## Solution sheet: volume per atom of crystals that contain lead

Which of 12 crystals that contain lead has a volume per atom of 14.929 Å³, within 0.700 Å³? The volume per atom is calculated for one candidate at a time, with optB88-vdW in VASP 6.6.1.

The candidates and their known mean atomic mass are listed here.

```
candidate,structure,mean atomic mass (u)
Rh3Pb2S2,R-3m,112.46
Pb2Bi2O7,Fd-3m,85.85
SiPbC2,P-4m2,64.83
HfPbO3,cubic perovskite,86.74
CdPbCl4,P4/mmm,76.90
PbSe,rock salt,143.09
GePbC2,P-4m2,75.96
Pb3Te2Se,P-3m1,159.30
CaPbB4C4,I422,33.86
Ni3Pb2S2,R-3m,93.51
SnPbC2,P-4m2,87.48
PbTiO3,cubic perovskite,60.61
```

Earlier results for crystals that contain lead help here. In these, the volume per atom is mostly larger when the mean atomic mass is higher.

First candidate: Ni3Pb2S2. Result: 18.207 Å³. This is too high, so we need a lower mean atomic mass. GePbC2 has 75.96 u. Its result is 15.291 Å³. The search ends with GePbC2. Its value of 15.291 Å³ meets the target.